# Setting the maximum atomic spin moment of FeCu2SiTe4 (Fmm2) by varying the biaxial strain in the (001) plane

The aim is a maximum atomic spin moment of 2.92 μB for FeCu2SiTe4 (Fmm2), within 0.01 μB. The biaxial strain in the (001) plane required is searched for with PBEsol in VASP. Calculations are available for -1.6, -0.8, 0, +0.8 and +1.6 % only.

The first calculation, at 0 %, results in 2.86 μB. As the result is too low and its dependence on the setting is not yet known, +1.6 % is tried as a second point. It yields 2.92 μB. With this, the tolerance is satisfied. In total, two runs were made.